Using VASP with PBEsol, we search for the biaxial strain in the (010) plane at which the electronic permittivity of HfSnO4 (Cmmm) equals 4.48 within 0.01. The runs are restricted to -0.8, 0, +0.8 and +1.6 %, and no other settings can be used.

Starting at 0 %, we obtain 4.52.

That value is too high, but a single run does not show in which direction to move. A second run at +1.6 % gives 4.63.

A linear estimate from the last two runs puts the target at about -0.58 %. The nearest setting we can use is -0.8 %, giving 4.48.

That is within the tolerance, so the search finishes after three runs.